Our goal is an ionisation energy of 4.734 eV for InAlSb2 (R3m), within 0.010 eV, and the setting we can change is the thickness of a film with (11-20) faces. We find it by running PBEsol calculations in GPAW. Only the following settings are open to us for calculations: 4.5, 6.7, 9 and 11.2 Å. Any answer must come from one of these.

As a starting point we choose 6.7 Å, and the calculation gives 4.803 eV. So far the value is too high. To learn which way to move, we need a second point, and we take it at 4.5 Å. The result is 5.004 eV. Moving that way took us further from the target. We therefore go to the other side, to 9 Å. The result is 4.785 eV. We are closer now, though not yet there. Continuing the same way to 11.2 Å gives 4.738 eV. That result lies within the tolerance, and we can stop here. The search took four runs.